We want the thickness of a film with (100) faces that brings the electron affinity of TaVO5 (Pmn2_1) to 4.834 eV. A deviation of up to 0.010 eV is accepted. The runs use PBE, in VASP. We can only run the calculations at 3.8, 5.6, 7.5 and 9.4 Å.

The first run is at 3.8 Å. It gives 4.753 eV.

The first setting was the outermost one available. Its value was too low. So the remaining choices all lie on one side. We try 5.6 Å next and obtain 4.834 eV. The target is met, so the search finishes.